This study searches for the share of Al replaced by Pb that brings the distance to the site's neighbours of AlIr (CsCl type) to 2.683 Å, to within 0.003 Å, using HSE06 calculations in the unnamed plane-wave code. Only the settings 0, 3.12, 6.25 and 12.5 % were available for the runs.

We start at 12.5 %, where the calculation yields 2.698 Å. The opening run sat at one end of the available settings, and the value it produced was too high. The remaining candidates all lie on one side, so 6.25 % comes next. Its result is 2.685 Å. Since this falls within the tolerance, the search is finished.